# Searching among films with (11-20) faces for a target maximum atomic spin moment

Here the search runs over 8 films with (11-20) faces, seeking a maximum atomic spin moment of 4.22 μB within 0.07 μB. We compute one candidate at a time, with PBEsol in GPAW 26.7.0. For reference, the table below lists the mean nearest-neighbour distance of every candidate, taken from earlier calculations.

\begin{tabular}{lrrr}
\hline
candidate & crystal structure & film & mean nearest-neighbour distance (Å) \\
\hline
NaCrSe2(11-20) & R-3m & 5.6 Å & 2.5587 \\
CoAg(11-20) & R-3m & 8.0 Å & 2.4774 \\
MnCdTeSe(11-20) & R3m & 8.7 Å & 2.5610 \\
CrCuS2(11-20) & R3m & 3.5 Å & 2.2213 \\
Ti2CoO3(11-20) & – & 8 Å, Co at the surface & 2.0479 \\
NaCrS2(11-20) & P-3m1 & 3.5 Å & 2.3844 \\
Mn2BiAs(11-20) & P-6m2 & 5.7 Å & 2.5278 \\
VSe(11-20) & NiAs type & 5.5 Å & 2.3663 \\
\hline
\end{tabular}

The choice is guided by what earlier results show for films with (11-20) faces, namely that a larger mean nearest-neighbour distance mostly comes with a larger maximum atomic spin moment.

Our first choice is CoAg(11-20). Its maximum atomic spin moment is 1.82 μB.

The value is below the target, so we turn to a crystal with a larger mean nearest-neighbour distance. For MnCdTeSe(11-20), at 2.5610 Å, the result is 4.20 μB.

This result is within the tolerance of the target value, so the search stops, having needed two runs.